## The Debye temperature of crystals of space group C2/m that contain silicon and the search for a target value

The question was which of 13 crystals of space group C2/m that contain silicon would reach a Debye temperature of 327 K, to within 10 K. To answer it, the Debye temperature was calculated for one candidate after another with PET-OMat-S, using UPET.

Before the search, the volume per atom of each candidate was collected from earlier calculations:

```json
[
  {"candidate": "SiGePb", "volume per atom (Å³)": 27.9},
  {"candidate": "Pt4SiGe", "volume per atom (Å³)": 16.4},
  {"candidate": "WMoSi2Ge2", "volume per atom (Å³)": 14.5},
  {"candidate": "Si3Pb2", "volume per atom (Å³)": 27.7},
  {"candidate": "Pt6SiGe3", "volume per atom (Å³)": 16.2},
  {"candidate": "W3MoSi6Ge2", "volume per atom (Å³)": 14.1},
  {"candidate": "Hf2SiN3", "volume per atom (Å³)": 10.6},
  {"candidate": "Si5Sn", "volume per atom (Å³)": 22.6},
  {"candidate": "Ir3RuSi8", "volume per atom (Å³)": 15.6},
  {"candidate": "Ti2SiGe", "volume per atom (Å³)": 15.5},
  {"candidate": "Co2NiRuSi8", "volume per atom (Å³)": 13.6},
  {"candidate": "Mo3Si4Ge2", "volume per atom (Å³)": 14.1},
  {"candidate": "SiGe", "volume per atom (Å³)": 22.0}
]
```

For crystals of space group C2/m that contain silicon, earlier results had shown that a larger volume per atom mostly went with a lower Debye temperature. The next candidate was chosen with this in mind.

The first candidate was Pt6SiGe3, with a calculated Debye temperature of 256 K.

To bring the value up, a candidate with a smaller volume per atom was needed. The choice was Co2NiRuSi8, at 13.6 Å³, and its result was 429 K.

A linear estimate based on the last two results gave a volume per atom of about 15.1 Å³. The closest remaining candidate, Ti2SiGe at 15.5 Å³, gave 387 K.

Since the result was above the target, I moved to a larger volume per atom and took Ir3RuSi8 (15.6 Å³). This gave 323 K.

This identified the crystal that had been sought, so no more candidates were checked.